Search over biaxial strain in the (001) plane for a target volume per atom of La3Si2N3O4 (Immm)

To find the biaxial strain in the (001) plane giving La3Si2N3O4 (Immm) a volume per atom of 12.23 Å³ (tolerance 0.01 Å³), a series of PBE calculations was run in Quantum ESPRESSO 7.5. Calculations are available only at the following settings: 0, +0.75, +1.5 and +2.25 %.

The search starts at 0 %, with a result of 12.09 Å³. Given that the present value is too low and that stretching a crystal usually gives it more volume, the appropriate next setting is +0.75 %. It gives 12.17 Å³.

A linear estimate from the last two points puts the target near +1.31 %. The run at +1.5 %, the closest available setting, gives 12.24 Å³. The result is within the tolerance, so no further runs are needed. Total: three runs.

A complete list of the runs, in order of execution, follows.

```
strain (%)	volume per atom (Å³)
0	12.09
0.75	12.17
1.5	12.24
```